LDA calculations in Quantum ESPRESSO locate the biaxial strain in the (001) plane that gives BaSrZr2O6 (Fm-3m) a volume per atom of 13.65 Å³, within 0.03 Å³. The available runs cover -2.4, -1.6, -0.8 and 0 % and no settings in between.

A first calculation at 0 % returns 14.05 Å³. The current result is too high, and stretching a crystal usually gives it more volume. The search therefore tries -1.6 % next and obtains 13.71 Å³. The direction is right and the step too small. A run further on, at -2.4 %, yields 13.55 Å³. No setting meets the tolerance. The target of 13.65 Å³ lies between the results for the neighbouring settings -2.4 % and -1.6 %, but neither result comes close enough. The nearer one is -1.6 %, with 13.71 Å³, and a straight line between the two results reaches the target at about -1.90 %.